A chosen band gap sought among crystals of three elements

It was to be found which of 15 crystals of three elements reaches a band gap of 5.39 eV, within 0.10 eV. For this, the candidates were calculated one at a time with GLLB-SC, using GPAW 26.7.0. All structures used here had first been relaxed with rev-vdW-DF2. The candidates are listed below together with their mean atomic mass, known from before.

```
candidate  structure  mean atomic mass (u)
GaIn3Se4        P3m1                 91.26
GeSnO2          Aem2                 55.83
CaSnO2          P4mm                 47.70
W2Te3Se         C2/m                138.24
AlBN2           Amm2                 16.45
HgPbSe2          R3m                141.43
Ga2BiBr          R3m                107.08
CdSnF4          R-3m                 51.19
PdBrCl          P2/c                 73.92
CdPbTe2       Pmn2_1                143.70
Mo2SeS3       P2_1/m                 61.18
SnPb3O4         P4mm                100.54
MoTeSe          P3m1                100.84
Ge4SeS3          R3m                 58.21
Sn2SeS3         P3m1                 68.76
```

The candidates were chosen with the help of earlier results for crystals of three elements, in which a higher mean atomic mass mostly goes together with a smaller band gap.

First, SnPb3O4 was calculated, with a result of 2.14 eV. Too low a result was obtained, and the next candidate, AlBN2, was picked for its lower mean atomic mass of 16.45 u. Its result is 5.38 eV. This crystal is therefore the one that was looked for, and the search was ended there.